### Effect of biaxial strain in the (0001) plane on the density of In2AsN (R3m)

The question is at which biaxial strain in the (0001) plane the density of In2AsN (R3m) reaches 5.811 g/cm³, within 0.010 g/cm³. We answer it with PBE calculations in VASP. Keep in mind that the calculations are available at -0.8, 0, +0.8 and +1.6 % and at no other settings.

Starting at 0 %, we obtain 5.945 g/cm³.

The current value is too high, and stretching a crystal usually lowers its density. This points to +1.6 % as the next setting. The run gives 5.816 g/cm³.

That meets the target within the tolerance, which ends the search after two runs.